At which share of In replaced by Al does the band gap of InAs (zinc blende) reach 1.34 eV, within 0.02 eV? I answer this with PBEsol calculations in VASP 6.6.1. I can run calculations only at the following settings: 0, 25, 50, 75 and 100 %.

At 0 %, the result is 0.00 eV. My first run used the setting at one end of the range, and its result came out too low. That leaves only settings on one side, so I ran 50 % next, which gives 0.64 eV. Right direction, but too short a step. I continue to 75 % and get 1.30 eV. That moved toward the target without reaching it. The next run is further on, at 100 %, and gives 1.34 eV. This result lies within the tolerance of the target, and I stop after four runs.